## Search over biaxial strain in the (010) plane for a wanted volume per atom of RuWO5 (Amm2)

Sought: the biaxial strain in the (010) plane at which RuWO5 (Amm2) has a volume per atom of 12.93 Å³, within 0.02 Å³. Calculations with r2SCAN in VASP. Calculations can be run at 0, +0.75, +1.5 and +2.25 % and at no other settings.

First run at +0.75 % gives 13.07 Å³.

The value so far is too high. Since stretching a crystal usually gives it more volume, the next setting is 0 %, which gives 12.92 Å³. The search is complete after two runs, as this result lies within tolerance.